**Searching crystals that contain antimony for a target band gap**

Among 11 crystals that contain antimony, we seek one whose band gap is 1.044 eV, within 0.040 eV. Calculations with r2SCAN in GPAW 26.7.0 check the candidates one at a time.

Here are the candidates with their mean atomic mass, which is already known.

```
candidate     structure  mean atomic mass (u)
SrPd2SbAs          I4mm                 99.43
TaBi2SbO8          Cmmm                 70.72
AlGaIn4Sb6           Pm                107.21
Mo3Sb2             R-3m                106.27
Ga2BiSb            Pmm2                117.55
Al2Ga3Sb5            C2                 87.19
Ni6Sn2BiSb         Pmm2                 92.03
ZnAlSbTe            R3m                 85.43
Ga4InSb5             Cm                100.25
Al2Ga2SbAs2P         Cm                 62.00
Ga3InSb3As         P3m1                 95.52
```

A rule of thumb guides the next pick. In earlier results for crystals that contain antimony, those with a higher mean atomic mass mostly have a smaller band gap.

For Ga2BiSb, the first candidate, the band gap is 0.000 eV. Too low. Al2Ga3Sb5 has a lower mean atomic mass, namely 87.19 u, so it comes next. It gives 1.037 eV. The result is within the tolerance of the target value. This crystal is the answer.